Here we have 13 crystals that contain sodium. We want one whose mean nearest-neighbour distance is 2.0967 Å, give or take 0.0600 Å. The runs use PBE in Quantum ESPRESSO, one candidate at a time.

We start from the mean atomic mass, which is known for all candidates:

| candidate | structure | mean atomic mass (u) |
|---|---|---|
| Na3ICl2 | P-3m1 | 44.5 |
| Na2PtO2 | Immm | 54.6 |
| Na2MgC2O6 | R-3 | 17.3 |
| NaTlI2 | P4/mmm | 120.3 |
| NaBiSeS | R3m | 85.8 |
| NaVS2 | P-3m1 | 34.5 |
| NaBiO2 | C2/c | 66.0 |
| NaSc2CuO4 | C2/m | 30.1 |
| Na2Au2TeSe | Amm2 | 107.7 |
| Na2ScInO4 | P-3m1 | 33.7 |
| Na2InAgH4O4 | I-42m | 28.1 |
| NaLaHf2O6 | P4/mmm | 61.5 |
| NaZr2BiO6 | P4mm | 51.0 |

Earlier results hold a useful hint for crystals that contain sodium. Those with a higher mean atomic mass tend to have a larger mean nearest-neighbour distance. So the mean atomic mass guides the search.

First we calculate Na3ICl2. Its mean nearest-neighbour distance is 2.9588 Å.

The result is too high. A crystal with a lower mean atomic mass should help. We choose Na2InAgH4O4, at 28.1 u, and get 1.4832 Å.

The straight line through the last two results reaches the target at a mean atomic mass of about 34.9 u, and NaVS2 (34.5 u) is closest among those left. It gives 2.5591 Å.

Linear estimate puts the mean atomic mass at about 31.7 u, so NaSc2CuO4 (30.1 u) is next. It gives 1.9880 Å.

This lies below the target. So we move to a higher mean atomic mass. Na2ScInO4 has 33.7 u and gives 2.1437 Å.

This crystal meets the target of 2.0967 Å. The search ends after five runs.